## Search among crystals that contain gallium for a crystal with a set formation energy

It is to be found which of 10 crystals that contain gallium reaches a formation energy of -2.73 eV/atom to within 0.08 eV/atom. For this, MACE-MPA-0+D3(BJ) calculations in MACE are run on one candidate at a time.

Known values of the mean atomic mass are available for every candidate, as listed here.

```
candidate	structure	mean atomic mass (u)
Al2Ga2SiO8	C2/m	27
Al4GaInN6	P3m1	31
Ga9In3Te2SeS9	P31m	66
Al2GaP3	Imm2	36
AlGa2N3	Imm2	35
GaInTeS	Pmn2_1	86
Al2Ga6P7N	Pm	44
ScGa2InO6	P-3m1	40
GaInSeS	P6_3mc	74
KGaSnO4	P6_3	42
```

Earlier results for crystals that contain gallium show that those with a higher mean atomic mass mostly have a higher formation energy. This trend is used to guide the choice of candidates.

A first calculation was made for Al4GaInN6, giving -1.10 eV/atom.

That is too high, so the next candidate should have a lower mean atomic mass: Al2Ga2SiO8, with a mean atomic mass of 27 u. It gives -2.71 eV/atom.

This crystal is therefore taken to be the one sought, and the search is concluded after two runs.